The ionisation energy of SiC (wurtzite) depends on the thickness of a hydrogen-capped film with (10-10) faces. We seek the setting that gives 5.057 eV, within 0.007 eV, using calculations with LDA in GPAW. The crystal structures used here had previously been relaxed with r2SCAN. Only the settings 5.3, 8, 10.7 and 13.3 Å may be used for runs. Intermediate values are not accessible.

A first calculation at 10.7 Å gives a value of 5.075 eV. Because the value is too high and its dependence on the setting is not yet known, a second run follows at 5.3 Å. It gives 5.205 eV. The result moved away from the target. A run on the opposite side, at 13.3 Å, yields 5.056 eV. The result therefore meets the target within the tolerance. In total, three runs were needed.